The task is to find, among 10 crystals of space group R3m that contain phosphorus, one with a mean nearest-neighbour distance of 2.72 Å within 0.01 Å. Each candidate is calculated in turn with PBE in GPAW.

The table gives the known mean atomic mass of the candidates:

```
candidate  mean atomic mass (u)
ZnGeAsP                   60.98
Al2SbP                    51.67
AlInAsP                   61.92
Mn2PBr                    55.19
CaMgPI                    55.56
AlBP2                     24.93
CdSnBiP                  117.77
SnPbAsP                  107.95
AlInBiP                   95.44
CaZnPI                    65.83
```

To choose the next candidate, use the trend seen earlier for crystals of space group R3m that contain phosphorus: those with a higher mean atomic mass mostly have a larger mean nearest-neighbour distance.

First comes AlBP2. Its mean nearest-neighbour distance is 2.09 Å.

Too low. Next is SnPbAsP, chosen for its higher mean atomic mass of 107.95 u, and it gives 2.71 Å.

The search therefore ends here, after two runs, with the crystal that reaches 2.72 Å.